The task is to find, among 13 films that contain titanium, a crystal whose work function is 3.72 eV within 0.04 eV. Each candidate is calculated in turn with PBEsol, using the unnamed code.

The table below gives the mean nearest-neighbour distance of each candidate, taken from earlier calculations.

| candidate | crystal structure | film | mean nearest-neighbour distance (Å) |
|---|---|---|---|
| Ti5Al12Co5Si8(010) | – | 10 Å, Si at the surface | 2.46 |
| Hf2Ti2C3N(11-20) | R-3m | 6.3 Å | 2.05 |
| TiAlCoRu(110) | F-43m | 8.3 Å | 2.46 |
| TiSi(110) | Pnma | 9.5 Å | 2.44 |
| HfTiNbN3(11-20) | P3m1 | 4.6 Å | 2.09 |
| Ti5Al12Co5Ge8(010) | – | 10 Å, Ge at the surface | 2.51 |
| TiAl4Co(010) | Amm2 | 9.8 Å | 2.51 |
| Sc3Ti2As5(001) | – | 14 Å, Ti at the surface | 2.58 |
| Th3Ti2N5(001) | – | 13 Å, Ti at the surface | 2.19 |
| Ti5Al12Co5Pt8(010) | – | 10 Å, Pt at the surface | 2.45 |
| Hf2TiN3(100) | P2_1/m | 16.2 Å | 2.12 |
| ZrTiC2(11-20) | R-3m | 4.8 Å | 2.15 |
| Hf4Ti2Ta9(001) | – | 9 Å, Ti at the surface | 2.70 |

For films that contain titanium, earlier results indicate that the work function is mostly larger where the mean nearest-neighbour distance is larger. We let this steer the search. We begin with HfTiNbN3(11-20), and its work function is found to be 3.62 eV. That is too low, so we turn to a crystal with a larger mean nearest-neighbour distance: ZrTiC2(11-20), whose mean nearest-neighbour distance is 2.15 Å. It gives 3.70 eV. ZrTiC2(11-20) meets the target with 3.70 eV, after two runs.